This report covers a search for the biaxial strain in the (0001) plane that gives Si3N4 (P6_3/m) a volume per atom of 10.589 Å³ within 0.040 Å³, based on MACE-MPA-0+D3(BJ) calculations in MACE 0.3.16. The available settings are limited to -2.4, -1.2, 0, +1.2 and +2.4 %, and no runs are possible in between.

A first run at 0 % gives a value of 10.410 Å³. The result so far is too low, and stretching a crystal usually gives it more volume. On that basis the search continues with +1.2 %, which returns 10.604 Å³. This agrees with the target within tolerance, which ends the search.